# Which biaxial strain in the (0001) plane gives SiC (wurtzite) the wanted mean nearest-neighbour distance

The goal is the biaxial strain in the (0001) plane at which SiC (wurtzite) has a mean nearest-neighbour distance of 1.899 Å, to within 0.001 Å. Runs use PBEsol in VASP 6.6.1. Only the settings -1, -0.5, 0, +0.5 and +1 % are available for runs.

A first run at 0 % yields 1.884 Å. Stretching a crystal usually moves its atoms apart. With the value so far too low, the search continues at +1 %, which yields 1.898 Å. This is within the tolerance, so the search ends.